Finding the biaxial strain in its plane that gives ZrPtSn2Se8 (single layer) the mean nearest-neighbour distance we want

Which biaxial strain in its plane gives ZrPtSn2Se8 (single layer) a mean nearest-neighbour distance of 2.5994 Å, to within 0.0006 Å? We find out by calculating with PET-OMAD-S in UPET 0.3.1. We can only run calculations at 0, +0.75, +1.5 and +2.25 %, so those are the settings we have to work with.

At 0 %, our first calculation gives 2.5878 Å.
Right now we are too low. Here the physics helps: stretching a crystal usually moves its atoms apart. That points us to +1.5 %, which gives 2.5956 Å.
A straight line through the last two runs hits the target at about +2.23 %. The nearest setting we can use is +2.25 %, and it gives 2.5997 Å.
That falls inside the tolerance around the target, and we are done after three runs.